I have 12 crystals of space group R-3m to choose from and want one with a volume per atom of 27.835 Å³, within 0.700 Å³. The volume per atom is calculated with PET-OMat-S in UPET 0.3.1, candidate by candidate.

The following list shows the mean atomic mass of all candidates, which is available before the search begins.

| candidate | mean atomic mass (u) |
|---|---|
| MnCo | 57 |
| Ta4NbC5 | 88 |
| Nb2Cr3Mo | 73 |
| Hf3Al4C6 | 55 |
| Ti2VMn4W | 69 |
| Ag4Pt | 125 |
| TaMo3N4 | 66 |
| Ta2Co9Mo | 82 |
| Ag3P | 89 |
| Cd4SnSe3S2 | 87 |
| Sn6BiAs3 | 115 |
| Ge5Se4S | 71 |

I choose the next candidate using a trend from earlier results: in crystals of space group R-3m, a higher mean atomic mass mostly comes with a larger volume per atom.

I start with Ti2VMn4W, whose volume per atom comes out as 12.893 Å³. To bring the value up, I go to a crystal with a higher mean atomic mass: Sn6BiAs3 (115 u). It gives 33.333 Å³. Since the value is too high, I choose a crystal with a lower mean atomic mass, namely Ag3P at 89 u. Its result is 27.709 Å³. This is the crystal I was looking for, so the search ends here.